Suppose we want the volume per atom of CoPtO2 (R-3m) to be 10.41 Å³, give or take 0.01 Å³. What pressure is needed? Calculations with PBE, using the unnamed code, will tell us. We are limited to a fixed set of settings here, namely -2, -1, 0, 0.3, 0.7, 1.5, 3, 5, 7.5 and 10 GPa, so no other values can be chosen.

Our first calculation is at 1.5 GPa. The result is 10.45 Å³.

At the moment the value is too high. It helps to recall that pressure lowers the volume per atom. Following this, we choose 7.5 GPa, and the result is 10.20 Å³.

The last two runs define a straight line, which crosses the target near 2.46 GPa. The closest setting on offer is 3 GPa. It gives 10.39 Å³.

So no available setting is close enough. The target of 10.41 Å³ lies between the results of the neighbouring settings 1.5 GPa and 3 GPa, both outside the tolerance. We report 3 GPa as the closest, with 10.39 Å³, and note that a straight line between the two results reaches the target at about 2.50 GPa.